The question here is at which thickness of a film with (111) faces the density of states near the Fermi level of LuGa3 (Cu3Au type) reaches 0.425 states/eV per atom, within 0.007 states/eV per atom. We answer it with calculations using PBE in SIESTA 5.4.2. Results can be looked up for the settings 4.9, 7.3, 9.8 and 12.2 Å, but not for any intermediate setting.

The first run, at 7.3 Å, gives 0.528 states/eV per atom.

That is too high, and one run alone does not show which way to go, so a second run is made at 9.8 Å. It gives 0.426 states/eV per atom. With this result the target of 0.425 states/eV per atom is met, and the search ends.